Reaching a chosen density in MgCu2SnS4 (P-3m1) by adjusting the pressure

For MgCu2SnS4 (P-3m1), the pressure giving a density of 3.725 g/cm³ within 0.020 g/cm³ is sought through PBE calculations in the unnamed code. Runs are available at 0, 2, 4 and 6 GPa and at no intermediate values.

The first run, at 0 GPa, gives 3.547 g/cm³.

At this stage the result is too low. It is known that pressure raises the density. The search therefore moves to 4 GPa, which yields 3.888 g/cm³.

A straight line through the last two runs reaches the target near 2.1 GPa. The nearest available setting, 2 GPa, gives 3.729 g/cm³.

This value is within the tolerance, and the search stops here after three runs.